On the choice of biaxial strain in the (0001) plane that gives GaBP2 (P3m1) a desired phonon-limited electron mobility at 300 K in the strained plane

The question here is at which biaxial strain in the (0001) plane the phonon-limited electron mobility at 300 K in the strained plane of GaBP2 (P3m1) reaches 378 cm²/(V s), within 20 cm²/(V s), and calculations with PBEsol in Quantum ESPRESSO are used to answer it. Mobilities combine HSE06 bands (VASP) with GGA electron–phonon couplings (Quantum ESPRESSO). Only the settings 0, +1, +2 and +3 % are open to calculation, which means that the value in question has to be located within this fixed set.

A first calculation at 0 % yields 466 cm²/(V s).

The search began at an end of the available settings, where the result proved too high. With every remaining option on the opposite side, the natural next step was +1 %, and it produced 369 cm²/(V s).

That is close enough to 378 cm²/(V s), so no further run is needed.

The setting that gives exactly 378 cm²/(V s) lies, by interpolation between the runs, at about +0.91 %.